The question for this entry: at which biaxial strain in the (100) plane does the maximum zone-centre phonon frequency without LO shift of TaWAs2 (Pmm2) reach 292 cm⁻¹, within 1 cm⁻¹? We answer it with r2SCAN calculations in VASP 6.6.1. Only -3.6, -2.4, -1.2 and 0 % are available as settings for a run.

A first calculation at 0 % yields 273 cm⁻¹. The first run sat at one end of the available range and came out too low, so only settings on one side remain. The next run uses −1.2 % and gives 281 cm⁻¹. From the last two runs, a straight line predicts the target at roughly −2.8 %. The nearest setting on offer is −2.4 %. It yields 287 cm⁻¹. A straight line through the last two runs reaches the target at about −3.4 %. The nearest setting we can use is −3.6 %, and it gives 292 cm⁻¹. That meets the target of 292 cm⁻¹ within the tolerance, so no further runs are needed.